### Locating the biaxial strain in the (110) plane that yields a desired minimum optical phonon frequency for BeO (P4_2/mnm)

This section locates the biaxial strain in the (110) plane at which the calculated minimum optical phonon frequency of BeO (P4_2/mnm) equals 190.16 cm⁻¹, within 0.70 cm⁻¹. All runs use PBEsol in VASP 6.6.1. The accessible settings are restricted to 0, +1.5, +3 and +4.5 %.

The first run, at +4.5 %, gives 194.10 cm⁻¹. The first run used a setting at one end of the available range and gave a value above the target, so only settings on one side remain. The next run, at +3 %, gives 190.59 cm⁻¹. This lies within the tolerance, and the search ends after two runs.